### Finding the biaxial strain in the (001) plane that gives HfH2 (I4/mmm) a desired phonon-limited resistivity at 300 K

Suppose we need the phonon-limited resistivity at 300 K of HfH2 (I4/mmm) to be 12.08 μΩ cm, within 0.20 μΩ cm. Calculations with r2SCAN in the unnamed plane-wave code tell us which biaxial strain in the (001) plane achieves this. Calculations are available only at the following settings: -0.8, 0, +0.8 and +1.6 %.

We begin at 0 % and obtain 13.09 μΩ cm.

The value is too high, and the direction to move is not yet known, so a second run follows at −0.8 %. It yields 14.80 μΩ cm.

A straight line through the last two runs reaches the target at about +0.47 %. The nearest available setting is +0.8 %, which gives 12.18 μΩ cm.

The result lies within the tolerance of the target value, so no further runs are needed.

It is useful to see these runs side by side, so the table below repeats each of them in the order in which it was made.

| strain (%) | resistivity from phonons at 300 K (μΩ cm) |
|---|---|
| 0 | 13.09 |
| −0.8 | 14.80 |
| 0.8 | 12.18 |